Among 12 crystals of space group I4/mmm, one with a volume per atom of 24.7 Å³, within 0.8 Å³, was sought. Candidates were calculated one after another with PBE, using VASP.

Below, the already known mean atomic mass is listed for every candidate.

| candidate | mean atomic mass (u) |
|---|---|
| Ta2H5 | 52 |
| Li2TaO3 | 40 |
| Cs3Ge | 118 |
| Zn2HO4 | 28 |
| Zn2BeS2O | 37 |
| Bi2Cl | 151 |
| Ge2SnSe3 | 83 |
| Al2RuCN2 | 33 |
| ZnSe3 | 76 |
| ZrH | 46 |
| Be2CdS2 | 39 |
| Y2Mo2C | 76 |

For crystals of space group I4/mmm, earlier results indicated that the volume per atom was mostly larger where the mean atomic mass was higher. This rule guided the search.

The search began with Cs3Ge, which gave 51.0 Å³.

Too high. The search moved to a lower mean atomic mass and chose Al2RuCN2, at 33 u, which gave 11.2 Å³.

A straight line through the last two results put the target at a mean atomic mass of about 62 u. Of the remaining candidates, Ta2H5 came nearest, at 52 u, and it gave 9.7 Å³.

The value for Ta2H5 ran against the rule of thumb. The mean atomic mass was therefore not the only factor. To raise the value, Ge2SnSe3 was calculated next, its mean atomic mass being 83 u and thus higher. The result was 24.5 Å³.

This was the crystal sought, and the search ended after four runs.